Target: a lattice parameter a of 4.29 Å ± 0.01 Å for SnPbSeS (P4/mmm). Setting varied: share of Se replaced by Te. Method: LDA, run in VASP. Only the settings 0, 25, 50, 75 and 100 % are available for runs.

Starting at 50 %, the result is 4.22 Å. The result falls short of the target. A second run, at 75 %, shows the direction and gives 4.25 Å. Not far enough yet. At 100 %, further in the same direction, the result is 4.29 Å. The target 4.29 Å is met within the tolerance, and the search ends.